From 9 crystals that contain cadmium, a crystal is to be identified whose maximum zone-centre phonon frequency without LO shift is 762.9 cm⁻¹, within 20.0 cm⁻¹. The maximum zone-centre phonon frequency without LO shift is obtained one candidate at a time from MACE-MPA-0 calculations in MACE. The table below lists the volume per atom of each candidate, as obtained in earlier calculations.

```
candidate    structure  volume per atom (Å³)
ZrTiCd2O6       P4/mmm                 13.15
Tl2CdSe2O6        R-3m                 17.92
Mg2Zn3CdTe6       P3m1                 32.58
HfCd4SiO8         P2/m                 12.46
CdSn3O4         P4/mmm                 16.70
Cd2Hg2TeS3        P3m1                 29.25
Cd5HgTe6          P3m1                 36.88
Hf4Cd3SnO12       Im-3                 13.10
Mg3Cd2Se2S3        R3m                 26.03
```

Among crystals that contain cadmium, the maximum zone-centre phonon frequency without LO shift has in earlier results mostly fallen as the volume per atom rises, and the search is guided accordingly.

Starting with CdSn3O4, the calculated maximum zone-centre phonon frequency without LO shift is 330.8 cm⁻¹.

Since the value is too low, a candidate with a smaller volume per atom is chosen, namely HfCd4SiO8 (12.46 Å³). The calculation gives 760.2 cm⁻¹.

This lies within the tolerance, and the crystal is accordingly the one sought.